### Debye temperature across crystals of space group P4/mmm: locating a wanted value

This search goes through 10 crystals of space group P4/mmm to find one whose Debye temperature is 274.3 K, within 6.0 K. Candidates are run one at a time with EAM in LAMMPS 22 Jul 2025. Earlier calculations have already provided the mean nearest-neighbour distance of these candidates. They are listed here.

| candidate | mean nearest-neighbour distance (Å) |
|---|---|
| CuAgPt2 | 2.690 |
| CoCu2Ag | 2.567 |
| Fe6CoPt | 2.455 |
| Fe4CoPt5 | 2.615 |
| Fe4CoPd5 | 2.647 |
| NiAg3 | 2.747 |
| Fe2Co5Ni | 2.506 |
| Fe4CoNi5 | 2.507 |
| Co5NiCu2 | 2.497 |
| FePt2Mo | 2.656 |

To choose the next candidate, the workflow relies on earlier results for crystals of space group P4/mmm: in these, a larger mean nearest-neighbour distance mostly comes with a lower Debye temperature.

For the first candidate, Fe6CoPt, the calculation gives 418.6 K. The result is above the target. We move to a crystal with a larger mean nearest-neighbour distance, Fe4CoPd5 at 2.647 Å, and obtain 334.4 K. The target lies below this result, so the search continues with NiAg3, which has a larger mean nearest-neighbour distance of 2.747 Å. It yields 253.1 K. Fitting a straight line to the last two results places the target at a mean nearest-neighbour distance of about 2.721 Å. CuAgPt2, at 2.690 Å, is the closest of those left, and its result is 278.2 K. Its result is within the tolerance, so the search stops here with this crystal as the answer.